**Search among crystals that contain gallium for a target band gap**

Which of 14 crystals that contain gallium has a band gap of 1.835 eV, within 0.080 eV? The band gap is calculated for one candidate at a time, with r2SCAN in VASP. Prior to these calculations, all structures were relaxed with PBE.

Below, the mean atomic mass, already known for every candidate, is listed.

| candidate | structure | mean atomic mass (u) |
|---|---|---|
| Al2Ga2InAs2P3 | Cm | 55 |
| Li3Al2GaO6 | P31m | 20 |
| LuGaGe | P-6m2 | 106 |
| Ga2Au | P4/mmm | 112 |
| Sc2GaSbTe5Se | Pm | 100 |
| Al2GaSb2As | P3m1 | 74 |
| GaPb | I-4m2 | 138 |
| AlGa3Sb2P6 | P1 | 55 |
| MgGa2O4 | spinel | 33 |
| GaCu3 | P6_3/mmc | 65 |
| AlGaSbP | Pmm2 | 62 |
| Ga2PN | R3m | 46 |
| AlGaTeO6 | P-42_1m | 36 |
| LiGaO2 | P3m1 | 27 |

In the earlier results for crystals that contain gallium, the band gap was mostly smaller for crystals whose mean atomic mass is higher. This trend guided the order in which candidates were examined. First, LiGaO2 is calculated, giving a band gap of 1.242 eV. Since the value is too low, a candidate with a lower mean atomic mass is chosen. Li3Al2GaO6 (20 u) gives 1.911 eV. The target 1.835 eV is thereby met, so this crystal was taken as the one looked for.